Finding the strain along [100] under uniaxial stress that gives Al2GaInO6 (Cm) the wanted volume per atom

The task is to find out at which strain along [100] under uniaxial stress the volume per atom of Al2GaInO6 (Cm) equals 11.581 Å³, within 0.008 Å³, using calculations with MACE-MPA-0 in MACE 0.3.16. The available settings are -1, -0.5, 0, +0.5 and +1 %, and runs can only be done at these values.

The first run, at 0 %, gives 11.556 Å³. Our result is too low, so we need to move the setting. We know that stretching a crystal usually gives it more volume. That points us to +1 %, which gives 11.607 Å³. If we draw a straight line through the last two results, it hits the target at about +0.49 %. We run the nearest available setting, +0.5 %, and get 11.583 Å³. Good, that lies within the tolerance of the target value. The search ends here.